The biaxial strain in the (100) plane at which Si5GeN8 (Pm) attains a chosen density

We ask at which biaxial strain in the (100) plane the density of Si5GeN8 (Pm) reaches 3.69 g/cm³, within 0.01 g/cm³, and answer this with PBEsol calculations in the unnamed plane-wave code. Runs are available at -3.6, -2.4, -1.2 and 0 % and at no other settings.

A first run at 0 % returns 3.58 g/cm³.

The value so far is too low. Since stretching a crystal usually lowers its density, the next run moved to -2.4 %, which gave 3.69 g/cm³. The result falls within the tolerance, so this setting is the one we keep.